# Adjustment of the lattice parameter c of MnZn3Te3Se (Amm2) by variation of pressure

The target is a lattice parameter c of 11.85 Å ± 0.01 Å for MnZn3Te3Se (Amm2). The pressure is varied, and each setting is evaluated with PBEsol in GPAW. No settings other than 0, 1, 2 and 4 GPa are accessible in the calculations.

Starting at 0 GPa gave 11.99 Å.

Because pressure usually shortens the lattice parameters, a result that is too high indicates on which side the next setting lies. 2 GPa was therefore run, giving 11.85 Å. This lies within the tolerance, and the search was completed.